What pressure puts the maximum atomic spin moment of CoCu2Sn (Heusler) at 0.811 μB? Within 0.020 μB is good enough. We try settings one by one with PBEsol in VASP. Runs are possible at 0, 2, 4 and 8 GPa. That's the full list.

At 8 GPa, the result is 0.471 μB. That's our starting point. Too low at the extreme setting. So we can drop that end and look only the other way. 2 GPa is next. The result is 0.759 μB. Put a straight line through those two points. The target sits at roughly 0.9 GPa. We run 0 GPa, the nearest setting, and get 0.802 μB. Close enough to 0.811 μB. We can stop.

Here are all the runs, in the order we made them.

```
pressure (GPa)	max. spin moment of an atom (μB)
8	0.471
2	0.759
0	0.802
```